**Searching films with (001) faces for a target ionisation energy**

Among 10 films with (001) faces, the aim is to find one whose ionisation energy equals 5.4 eV to within 0.1 eV. Candidates are calculated one after another with HSE06 in VASP 6.6.1. The geometries had been optimized with PBEsol prior to the calculations reported here. Earlier calculations give the band gap of each candidate, listed in the following table.

| candidate | crystal structure | film | band gap (eV) |
|---|---|---|---|
| SiGeO4(001) | P-42_1m | 16.7 Å | 2.76 |
| Al2O3(001) | C2/m | 10.9 Å | 4.42 |
| CuAgCl2(001) | – | 11 Å, Cu at the surface | 2.38 |
| Hf3S2O4(001) | – | 8 Å, S at the surface | 2.64 |
| MgO(001) | – | 10 Å, Mg at the surface | 4.97 |
| ScNbO4(001) | P2/c | 10.1 Å | 4.60 |
| TiGeO4(001) | P2_1/c | 7.4 Å | 3.62 |
| InCl(001) | – | 9 Å, In at the surface | 2.28 |
| Si(001) | diamond | 13.6 Å, H-capped | 1.67 |
| TiO2(001) | Pbcn | 9.8 Å | 4.03 |

Earlier results for films with (001) faces show that those with a larger band gap mostly have a higher ionisation energy. This guides the choice of candidates.

Starting with TiGeO4(001), the ionisation energy is found to be 7.8 eV. Too high a value calls for a smaller band gap, so InCl(001) (2.28 eV) follows. It gives 5.4 eV. This is the crystal that was looked for, and the search ends.